At which share of As replaced by P does the effective hole mass of GaAlAs2 (Cm) reach 0.262 mₑ, within 0.003 mₑ? I ran WC calculations in SIESTA 5.4.2 to find out. The runs are limited to the following settings: 0, 33.3, 66.7, 83.3 and 100 %.

First run at 33.3 %: 0.206 mₑ. The value is below the target, but one run says nothing about the slope. A second run at 66.7 % gives 0.218 mₑ. Still short of the target in the right direction, so I continued to 83.3 % and got 0.253 mₑ. Right direction, not far enough yet. Going on to 100 % gives 0.268 mₑ. Neither 83.3 % nor 100 % gets within the tolerance, although the target of 0.262 mₑ lies between their results and the two settings are neighbours. Closest result: 0.268 mₑ, from 100 %. By linear interpolation the target corresponds to about 93 %.